Calculations with PBEsol+SOC, run in the unnamed plane-wave code, were set up to find the pressure at which the density of Ni2SbAs (P-6m2) reached 8.600 g/cm³, give or take 0.020 g/cm³. Only a fixed set of settings was available for the simulations: 0, 2, 4, 6 and 8 GPa.

The initial run was made at 0 GPa and gave 8.470 g/cm³.

With the current value too low, the search drew on a basic fact: pressure raises the density. Following it, the next run was made at 2 GPa and gave 8.588 g/cm³. That was close enough to 8.600 g/cm³, and the search ended after two runs.